Search over biaxial strain in its plane for HfSn2Se6 (single layer), target mean nearest-neighbour distance 2.689 Å within 0.001 Å, using PBEsol in GPAW 26.7.0. Settings other than -0.75, 0, +0.75 and +1.5 % cannot be run.

At 0 % the result is 2.683 Å. The value is too low. Since stretching a crystal usually moves its atoms apart, the next setting is +1.5 %, which gives 2.695 Å. A straight line through the last two runs reaches the target near +0.75 %. The nearest available setting is +0.75 %, which gives 2.689 Å. That meets the target of 2.689 Å within tolerance after three runs. Search complete.